Which of 10 films that contain gallium reaches an electron affinity of 5.08 eV, within 0.04 eV? To answer this, I computed the electron affinity of one candidate at a time with optB88-vdW in CP2K 2026.2. The crystal structures were relaxed beforehand with r2SCAN.

From earlier calculations, I compiled the band gap of all candidates, as listed below.

| candidate | crystal structure | film | band gap (eV) |
|---|---|---|---|
| GaInAs2(11-20) | R3m | 4.2 Å | 1.533 |
| AlGa3As2P2(010) | Cm | 9.8 Å | 0.982 |
| AlGa2SbAs2(100) | I-4m2 | 8.2 Å | 0.799 |
| GaCuO2(11-20) | R-3m | 4.5 Å | 0.538 |
| Al2GaAsP2(11-20) | P3m1 | 3.9 Å | 2.142 |
| Al4GaAs5(010) | Cm | 4.0 Å | 1.985 |
| Ga5AsP3N(100) | Imm2 | 7.5 Å | 0.454 |
| Ga4InP5(010) | Cm | 3.9 Å | 1.892 |
| GaIn5N6(10-10) | P31m | 5.2 Å | 0.223 |
| GaIn4Sb5(100) | I-4m2 | 9.3 Å | 0.492 |

Earlier results for films that contain gallium show that those with a larger band gap mostly have a smaller electron affinity. I used this trend to guide the choice of candidates.

The search opened with GaCuO2(11-20), which yielded 4.42 eV. With the result too low, I selected Ga5AsP3N(100), which has a smaller band gap of 0.454 eV. It yielded 4.69 eV. The result lies below the target, which calls for a smaller band gap. I took GaIn5N6(10-10), at 0.223 eV, and its calculation gave 5.06 eV. The crystal thus meets the criterion, and the search was complete after three runs.